## The formation energy across crystals that contain aluminium: finding a match to a target

Here the search runs over 8 crystals that contain aluminium, seeking a formation energy of -0.55 eV/atom within 0.10 eV/atom. We compute one candidate at a time, with MACE-MPA-0 in MACE 0.3.16.

The mean nearest-neighbour distance of each candidate is known from earlier calculations and is listed below.

| candidate | structure | mean nearest-neighbour distance (Å) |
|---|---|---|
| AlGaBSb3 | C222_1 | 2.45 |
| Nb3AlC2 | P6_3/mmc | 2.31 |
| Ba2NbAlO6 | P4/mmm | 2.16 |
| TaAlC2 | P4/mmm | 2.20 |
| TiAlBi2O6 | R-3 | 2.05 |
| ScAl3O6 | R3 | 1.90 |
| AlGa3As2P2 | Amm2 | 2.41 |
| GdYAl2O6 | R32 | 1.98 |

We choose with a rule drawn from earlier results for crystals that contain aluminium: a larger mean nearest-neighbour distance mostly means a higher formation energy.

1. The search begins with AlGaBSb3, which gives 0.09 eV/atom.
2. The result lies above the target. We therefore move to AlGa3As2P2, with a smaller mean nearest-neighbour distance of 2.41 Å, and obtain -0.43 eV/atom.
3. That is too high, so next we take a crystal with a smaller mean nearest-neighbour distance: Nb3AlC2, whose mean nearest-neighbour distance is 2.31 Å. It gives -0.58 eV/atom.

This result is within the tolerance of the target value, so the search stops, having needed three runs.